Out of 11 crystals of space group P6/mmm, which one has a mean nearest-neighbour distance of 2.94 Å (within 0.06 Å)? To find out, we calculated the mean nearest-neighbour distance for the candidates one after the other, using PBE in VASP.

For every candidate the mean atomic mass is already known, and we list it here.

| candidate | mean atomic mass (u) |
|---|---|
| InC6 | 26.70 |
| GaC6 | 20.26 |
| ScMn6Sn6 | 83.60 |
| HgBi2 | 206.18 |
| ScNi5 | 56.40 |
| SrAg5 | 104.50 |
| LaHg2 | 180.03 |
| LaOs3Sn2 | 157.84 |
| Cs2Cd3P2Se | 93.00 |
| TiC2 | 23.96 |
| AlC6 | 14.15 |

For crystals of space group P6/mmm, a higher mean atomic mass usually goes along with a larger mean nearest-neighbour distance, based on earlier results. This helped us choose the next candidate.

For ScMn6Sn6, our first candidate, we get a mean nearest-neighbour distance of 2.74 Å.

That falls short of the target. Moving to a higher mean atomic mass, we tried SrAg5 at 104.50 u, which gives 2.94 Å.

This matches 2.94 Å within the tolerance, so the search is over.